The target is a Young's modulus of 291.34 GPa, with a tolerance of 20.00 GPa. The candidates are 13 crystals of space group P-3m1. The Young's modulus comes from PBEsol calculations in the unnamed plane-wave code, one crystal at a time. The table lists the mean nearest-neighbour distance of each candidate, taken from earlier calculations.

| candidate | mean nearest-neighbour distance (Å) |
|---|---|
| Hf2TiC3 | 2.243 |
| Ti2VC3 | 2.107 |
| Cs5RbI6 | 3.780 |
| TiAlWC | 2.265 |
| Cs5RbCl6 | 3.410 |
| CaMg2N2 | 2.208 |
| Cs5RbBr6 | 3.558 |
| SnSiO4 | 1.731 |
| AgAuSn2 | 2.802 |
| SrCaCu2P2 | 2.573 |
| Fe2Co3Ge | 2.421 |
| HfTi2C3 | 2.190 |
| Y3Mg2Al | 3.172 |

Earlier results for crystals of space group P-3m1 show that a larger mean nearest-neighbour distance mostly goes with a lower Young's modulus. This guides the choice of candidates. Cs5RbCl6 is calculated first. It gives 17.86 GPa. The value falls short. Moving to a smaller mean nearest-neighbour distance, the next candidate is SrCaCu2P2 (2.573 Å). It gives 128.87 GPa. The result is below the target. The next candidate should have a smaller mean nearest-neighbour distance. Ti2VC3, at 2.107 Å, gives 506.64 GPa. By a straight line through the last two results, the target lies at a mean nearest-neighbour distance of about 2.373 Å. Among those not yet calculated, Fe2Co3Ge is closest, with 2.421 Å. Its result is 232.97 GPa. Linear estimate from the last two results: mean nearest-neighbour distance of about 2.354 Å. Nearest remaining candidate: TiAlWC, at 2.265 Å. Result: 296.85 GPa. The search ends with this crystal, after five runs. Its result is within the tolerance.